Among 10 crystals that contain sulfur, the one with an elastic constant C13 of 38.57 GPa, within 0.60 GPa, was sought. The elastic constant C13 was calculated for one candidate at a time with PET-OMat-S in UPET. Values of the volume per atom, obtained in earlier calculations, are available for all candidates and are listed below.

| candidate | structure | volume per atom (Å³) |
|---|---|---|
| Zn2CdTeS2 | P3m1 | 25.063 |
| Ba4HgSnS6 | P-3m1 | 30.002 |
| Y2Se2S | P-6m2 | 30.085 |
| Mg4SnSe3S2 | R-3m | 21.066 |
| CrCuS2 | P-3m1 | 15.215 |
| Cu4SeC4S3N4 | R3m | 18.142 |
| Nb2BiAsS4 | P-3m1 | 20.878 |
| Zn3Hg5Se7S | R3m | 27.544 |
| Be3CdSe2S2 | R3m | 18.437 |
| Zn5HgSe2S4 | P3m1 | 22.372 |

The selection was guided by earlier results for crystals that contain sulfur, in which a larger volume per atom is mostly accompanied by a lower elastic constant C13. The search was begun with Zn2CdTeS2, for which 32.92 GPa was obtained. A crystal with a smaller volume per atom was needed after this low value, and Zn5HgSe2S4, at 22.372 Å³, was calculated, giving 35.61 GPa. Drawing a straight line through the last two results gives a volume per atom of about 19.411 Å³. Calculation of Be3CdSe2S2, the nearest remaining candidate at 18.437 Å³, yielded 38.33 GPa. This crystal was therefore identified as the one sought, after three runs.